### Finding the biaxial strain in the (0001) plane that gives SnS2 (CdI2 type) the wanted density

Using VASP 6.6.1 with PBE+D3(BJ), I searched for the biaxial strain in the (0001) plane at which the density of SnS2 (CdI2 type) comes to 4.397 g/cm³, within 0.010 g/cm³. For this check, the available settings are -2.4, -1.2, 0, +1.2 and +2.4 %, so the answer has to come from one of those.

The first calculation, at 0 %, gives 4.495 g/cm³.

Stretching a crystal usually lowers its density. Given that the value is too high, +1.2 % is the sensible next setting, and it gives 4.438 g/cm³.

A straight line through the last two runs reaches the target at about +2.1 %. The nearest available setting is +2.4 %, which gives 4.390 g/cm³.

Good enough. The search ends here, after three runs in total.